Which strain along [100] under uniaxial stress gives LaSO (Cmce) a transverse strain of 0.366 %, within 0.040 %? Calculations with MACE-MPA-0, carried out in MACE 0.3.16, settle this. Runs can be carried out at -1.5, -0.75, +0.75 and +1.5 %, and at no other setting.

At +0.75 %, the first calculation gives −0.174 %. The value so far is too low. It is known that a crystal that is stretched in one direction usually shrinks across it. The next run therefore uses −0.75 %, which gives 0.181 %. The last two runs define a straight line that meets the target at roughly −1.53 %. The setting −1.5 % lies closest to this. It gives 0.369 %. With this value the target is reached within the tolerance. The search is complete.

Table 1 gathers the runs described in this section. Each row corresponds to one run, in the order performed.

| strain (%) | transverse strain (%) |
|---|---|
| 0.75 | −0.174 |
| −0.75 | 0.181 |
| −1.5 | 0.369 |